Reaching a chosen band gap in MgTe2 (Pa-3) by adjusting the biaxial strain in the (111) plane

Using GPAW 26.7.0 at the PBEsol level, we search for the biaxial strain in the (111) plane that brings the band gap of MgTe2 (Pa-3) to 1.091 eV within 0.007 eV. The accessible settings are limited to -1.5, 0, +1.5 and +3 %.

Starting from −1.5 %, the result is 0.944 eV. An initial calculation at the limit of the range gave a value below the target. Only settings in one direction are therefore left, and +1.5 % follows with 1.048 eV.

Next comes +3 %, the setting closest to the linear estimate of about +2.7 %. It gives 1.087 eV. Since this matches the target of 1.091 eV within the tolerance, no further runs are needed.

The table below collects every run reported here, ordered as carried out.

```
strain (%)  band gap (eV)
−1.5                0.944
1.5                 1.048
3                   1.087
```